The goal is to find which of 12 films that contain bismuth has a work function of 4.01 eV, within 0.03 eV. The work function is calculated with PBEsol in GPAW, one candidate at a time.

The table below lists the mean nearest-neighbour distance of each candidate. These values come from earlier calculations.

```
candidate       crystal structure                     film  mean nearest-neighbour distance (Å)
NaBi(110)                  P4/mmm                    7.2 Å                                3.361
SnBi(11-20)                     –   9 Å, Sn at the surface                                3.046
AlGa2Bi3(100)               I-4m2                    6.7 Å                                2.739
Au3Sn2Bi(110)                   –  15 Å, Bi at the surface                                2.994
PtBi2(001)                   Pa-3                   13.4 Å                                2.728
In2Bi(11-20)                P-6m2                    5.4 Å                                3.170
Na3Ag2Bi5(110)                  –  12 Å, Ag at the surface                                3.117
In5Bi3As2(100)                  –  12 Å, As at the surface                                2.866
ScBi(110)               rock salt                   14.7 Å                                2.933
PbBi(110)                  P4/mmm                    4.9 Å                                3.188
MnBi(10-10)             NiAs type                    7.3 Å                                2.741
BiAs(100)                    C2/m                    7.2 Å                                2.701
```

Earlier results for films that contain bismuth show a trend. Those with a larger mean nearest-neighbour distance mostly have a smaller work function. We use this to guide the choice.

The first crystal to be calculated is NaBi(110). It gives 3.78 eV.

The value lies below the target. A crystal with a smaller mean nearest-neighbour distance is therefore next. This is PbBi(110), at 3.188 Å. The result is 3.57 eV.

The result for PbBi(110) moved away from the target, against the rule of thumb. So the mean nearest-neighbour distance is not all that counts. The search continues. Since the value is too low, the search moves to a smaller mean nearest-neighbour distance. The next candidate is In5Bi3As2(100), with 2.866 Å. It gives 4.27 eV.

Following a linear estimate, the target should lie at a mean nearest-neighbour distance of about 2.986 Å. No remaining crystal is closer to this than Au3Sn2Bi(110), at 2.994 Å. Its result is 4.24 eV.

This is too high. The next choice is Na3Ag2Bi5(110), which has a larger mean nearest-neighbour distance of 3.117 Å. Its result is 4.49 eV.

The result for Na3Ag2Bi5(110) is further from the target than before. The rule of thumb predicted the opposite. So the mean nearest-neighbour distance does not explain everything. The search continues from here. Since the value is too high, the search moves to a larger mean nearest-neighbour distance. The next candidate is In2Bi(11-20), with 3.170 Å. It gives 4.02 eV.

The result lies within the tolerance. This crystal is the answer, found after six runs.